**Searching crystals that contain molybdenum for a target formation energy**

Among 10 crystals that contain molybdenum, we look for a formation energy of −0.603 eV/atom, within 0.060 eV/atom. One candidate at a time, rev-vdW-DF2 calculations in VASP give the formation energy.

The following table gives the mean nearest-neighbour distance of the candidates, taken from earlier calculations.

```
candidate,structure,mean nearest-neighbour distance (Å)
W2MoSe2S4,Cm,2.4385
TiMo3Te4Se4,Pm,2.6128
TiMo2S6,C2/m,2.3995
TaMo2Te4Se2,P3m1,2.6895
ReMoS4,P-3m1,2.4065
TlMo2BiO6,Pmm2,2.1085
VWMo2O8,Pmm2,2.0088
TiMoTe2S2,P3m1,2.5373
Ti2Mo3,C2/m,2.6860
TiWMo2Te8,Cm,2.7385
```

We choose candidates using a trend from earlier results for crystals that contain molybdenum: where the mean nearest-neighbour distance is larger, the formation energy is mostly higher. First comes TiMo2S6, with a result of −1.045 eV/atom. We need a higher result, so we take TiMo3Te4Se4, with a larger mean nearest-neighbour distance of 2.6128 Å. The calculation gives −0.507 eV/atom. A straight line through the last two results puts the target at a mean nearest-neighbour distance of about 2.5747 Å. Of the crystals left, TiMoTe2S2 comes nearest, with 2.5373 Å. It gives −0.781 eV/atom. This search finds no match. Going by the results and the rule that guides the search, the wanted mean nearest-neighbour distance lies between 2.5373 Å and 2.6128 Å. None of the candidates we have not yet tried fall in that window. The best result remains TiMo3Te4Se4's, at −0.507 eV/atom.